Target volume per atom in crystals that contain oxygen: candidate search

The question is which of 11 crystals that contain oxygen reaches a volume per atom of 12.19 Å³ within 0.30 Å³. Calculations with PET-OMat-S in UPET 0.3.1 address one candidate at a time.

For each candidate the mean atomic mass is known in advance:

| candidate | mean atomic mass (u) |
|---|---|
| VIr2RuO8 (Cmm2) | 55.4 |
| MnCoO2 (R-3m) | 36.5 |
| Au8SO3 (P-42m) | 138.0 |
| HfTi3O8 (Pm) | 37.5 |
| CoHO2 (Cmcm) | 23.0 |
| MoO2 (P4_2/mnm) | 42.6 |
| HfTiV2O8 (C222) | 38.0 |
| LiMnSnO4 (Pmc2_1) | 34.9 |
| BaNbO3 (cubic perovskite) | 55.6 |
| AlGaFe4O8 (F-43m) | 32.0 |
| Sr3Mn2O7 (I4/mmm) | 40.4 |

Earlier results for crystals that contain oxygen show that those with a higher mean atomic mass mostly have a larger volume per atom. This guides the choice of candidates.

1. The search begins with Sr3Mn2O7, which gives 12.66 Å³.
2. Above target. MnCoO2, whose mean atomic mass is lower at 36.5 u, gives 10.66 Å³.
3. Below target. HfTiV2O8, whose mean atomic mass is higher at 38.0 u, gives 12.21 Å³.

This meets the target. Result: HfTiV2O8, 12.21 Å³, after three runs.